Which of 11 crystals that contain oxygen has a band gap of 2.30 eV, to within 0.20 eV? The band gap is calculated with PBE+D3(BJ) in GPAW, one candidate at a time. All geometries were taken from earlier relaxations with PBE. The mean atomic mass of each candidate is already known and is given in the table below.

```
candidate           mean atomic mass (u)
SiGe3N4O2 (P1)                        33
In2SiGeO7 (Cm)                        40
CdO (rock salt)                       64
GeO2 (Fd-3m)                          35
ZnAlInO4 (Imma)                       39
LiIO3 (P6_3)                          36
Pb4BiSb3O14 (R-3m)                    74
Na5Au3O4 (I4/mmm)                     64
SiO2 (rutile)                         20
K2BiSbO6 (R3)                         50
Si5P6O25 (R-3)                        20
```

For crystals that contain oxygen, earlier results indicate that the band gap is mostly smaller where the mean atomic mass is higher. We let this steer the search.

The first candidate is Si5P6O25, whose band gap comes out at 5.62 eV. The result is above the target. The next candidate should have a higher mean atomic mass, and K2BiSbO6, at 50 u, gives 1.55 eV. Drawing a straight line through the two most recent results, we expect the target near a mean atomic mass of 44 u. The closest remaining candidate is In2SiGeO7, at 40 u, which yields 2.13 eV. This crystal is therefore the one we wanted, found after three runs.